At which strain along [001] under uniaxial stress does the minimum direct gap of WMoO6 (Cmm2) come to 0.82 eV, within 0.03 eV? This was determined from WC calculations in GPAW. All calculations were performed on structures relaxed beforehand with r2SCAN. Only the settings -3, -1.5, 0, +1.5 and +3 % are accessible in the present set of runs.

Our initial setting of -1.5 % gives 1.30 eV. The value exceeds the target, and with a single run the direction is unknown. At +1.5 %, a second calculation gives 0.95 eV. Linear estimation from the last two results places the target near +2.6 %, so we ran +3 %, which yields 0.83 eV. No further settings were tried, as this value falls within the tolerance. The search thus required three runs.